### Reaching a set mean nearest-neighbour distance in NiSi (Pmmn) by adjusting the thickness of a film with (010) faces

For NiSi (Pmmn), the thickness of a film with (010) faces is varied until the mean nearest-neighbour distance reaches 2.3123 Å within 0.0005 Å. Each run is a PBEsol calculation in VASP 6.6.1. No values are stored for settings other than 6.5, 8.1, 9.8 and 11.4 Å.

First, at 9.8 Å: 2.3114 Å. This is too low, and one run does not show which way to go, so a second run follows at 11.4 Å. It gives 2.3126 Å. That result is close enough to 2.3123 Å, and the search stops after two runs.